Among 11 crystals that contain molybdenum, we look for one with a density of 7.76 g/cm³, within 0.30 g/cm³. Each candidate is calculated in turn, using LDA in VASP.

For each candidate the mean atomic mass is known in advance, as shown in the following table.

```
candidate         mean atomic mass (u)
NbMoO4 (P-42_1m)                 42.14
TaMo (Cmmm)                     138.45
W2MoN3 (R32)                     84.28
MoSeS (P-3m1)                    68.99
VMoC (I-4m2)                     52.97
AlMo3 (Pm-3n)                    78.71
Ta3Mo5 (Im-3m)                  127.82
TiMo (Cmme)                      71.91
Re2MoO9 (P4/mmm)                 51.03
TaMoN2 (P4/mmm)                  76.23
TaW14Mo (I-42m)                 178.17
```

In earlier results for crystals that contain molybdenum, candidates with a higher mean atomic mass have mostly had a higher density, which points the search in a useful direction. For the first candidate, Re2MoO9, the calculation gives 6.40 g/cm³. That is too low, so next we take a crystal with a higher mean atomic mass: TiMo, whose mean atomic mass is 71.91 u. It gives 7.76 g/cm³. This result is within the tolerance of the target value, so the search stops, having needed two runs.